This section looks among 11 crystals that contain selenium for one whose minimum direct gap lies within 0.030 eV of 0.219 eV. Each candidate was calculated in turn with PBEsol in VASP.

The formation energy of each candidate is known from earlier calculations and is listed in the following table.

```
candidate    structure  formation energy (eV/atom)
Ge4SnTe3Se2         Cm                      -0.177
MgHgSe2            R3m                      -0.696
Rb5NaSe3         P-62m                      -0.906
CuSbSeO            R3m                      -0.476
Zn2CdSe3        Cmc2_1                      -0.625
MgPb3Se2S2          Cm                      -0.716
AlInAg2Se4         I-4                      -0.471
ZnCdSe2             Cm                      -0.594
HfSe2           Pca2_1                      -1.180
K6NbAsSe8           R3                      -0.925
Zn7HgTe2Se6       Amm2                      -0.527
```

For crystals that contain selenium, earlier results indicate that the minimum direct gap is mostly smaller where the formation energy is higher. I chose the candidates accordingly.

1. I began with Zn2CdSe3, which gave 0.960 eV.
2. To bring the value down, I chose Ge4SnTe3Se2, whose formation energy is higher at -0.177 eV/atom. Its result was 0.237 eV.

This crystal is the one that was sought, and the search ended after two runs.